The aim of this series is to determine at which share of Si replaced by Mg the distance to the site's neighbours of Si7Ge (Cm) reaches 2.6667 Å, within 0.0200 Å. Calculations with PBEsol in GPAW 26.7.0 are used to answer this. The available settings are limited to 0, 3.57, 7.14 and 14.29 %, and calculations at intermediate values are not possible.

The initial run was made at 7.14 % and produced 2.5770 Å. The result lies below the target. Since one run alone does not indicate the direction of change, a further calculation was performed at 3.57 %. It gave 2.5620 Å.

The last step went in the wrong direction, so the next run was made on the other side, at 14.29 %. It gave 2.6653 Å. The search is therefore complete, having required three runs in total.

The runs described above are listed below in the order in which they were carried out.

| share replaced (%) | mean distance to neighbours (Å) |
|---|---|
| 7.14 | 2.5770 |
| 3.57 | 2.5620 |
| 14.29 | 2.6653 |